**Crystals of three elements screened for a wanted minimum direct gap**

Which of 13 crystals of three elements has a minimum direct gap of 1.194 eV, within 0.200 eV? We calculated the minimum direct gap with r2SCAN in VASP, one candidate at a time.

The table gives the mean atomic mass, known beforehand for all candidates.

| candidate | structure | mean atomic mass (u) |
|---|---|---|
| YAl4N5 | I4/m | 26.69 |
| Cd8Se5S3 | C2/m | 86.89 |
| Ga4InSb5 | Cm | 100.25 |
| Hf3SiO8 | P-43m | 57.63 |
| HfSn3S8 | R-3m | 65.92 |
| Hf5GeN8 | R-3m | 76.94 |
| Zr2N2O | I4/mmm | 45.29 |
| Hf3GeO8 | P-4m2 | 61.34 |
| CsAgCl2 | P-3m1 | 77.92 |
| Al3Ga4As7 | Cm | 63.16 |
| Cu3AgBr4 | P-43m | 77.27 |
| CsKCl2 | R-3m | 60.73 |
| AlIn3N4 | Cmmm | 53.43 |

We guided the choice by a trend seen in earlier results for crystals of three elements. Those with a higher mean atomic mass mostly show a smaller minimum direct gap. For Ga4InSb5, the first candidate, the minimum direct gap is 0.224 eV. The result falls short of the target. Cd8Se5S3, with its lower mean atomic mass of 86.89 u, gives 0.197 eV. The result for Cd8Se5S3 runs against the expected trend. So the mean atomic mass does not fully determine the outcome. To raise the result, we chose Hf5GeN8, whose mean atomic mass is lower (76.94 u). This gives 1.257 eV. The result lies within the tolerance. This crystal is the one sought for a target of 1.194 eV, found after three runs.